I looked for the pressure at which Mo2C (Pbcn) has a lattice parameter b of 6.01 Å, allowing 0.01 Å either way, and used PBE in SIESTA for every run. Runs can be done at 0, 2.5, 5 and 7.5 GPa and at no other setting.

I started at 0 GPa, which gave 6.06 Å. The current value is too high. Pressure usually shortens the lattice parameters, so I chose 2.5 GPa as the next setting. It gave 6.04 Å. The last step went the right way but not far enough, so I went on to 7.5 GPa. It gave 6.01 Å. Since this lies within the tolerance, no further runs were needed. The search took three runs in total.